For AlGa5N6 (Cm), the pressure is sought at which the lattice parameter b comes to 3.1442 Å, with a tolerance of 0.0020 Å. Each run is a PET-MAD-S 1.6 calculation in UPET. Calculations are available only at 0, 2.5, 5 and 7.5 GPa.

A first calculation at 0 GPa yields 3.1689 Å. It is known that pressure usually shortens the lattice parameters. Given a result that is too high, the search continued with 5 GPa, which gave 3.1432 Å. The value falls within the tolerance, which ends the search after two runs. The runs, interpolated, suggest that exactly 3.1442 Å corresponds to about 4.81 GPa.